# Choosing the biaxial strain in the (010) plane for a wanted density of Si2N2O (Cmc2_1)

Target: a density of 2.64 g/cm³ for Si2N2O (Cmc2_1), within 0.01 g/cm³. The biaxial strain in the (010) plane is varied in PBE runs with SIESTA. We can run at -1.2, 0, +1.2 and +2.4 % only.

The search starts at +1.2 %, which gives 2.70 g/cm³.

The value so far is too high. Since stretching a crystal usually lowers its density, the next run uses +2.4 %, which gives 2.64 g/cm³.

The target, 2.64 g/cm³, is reached within tolerance, so the search ends here after two runs.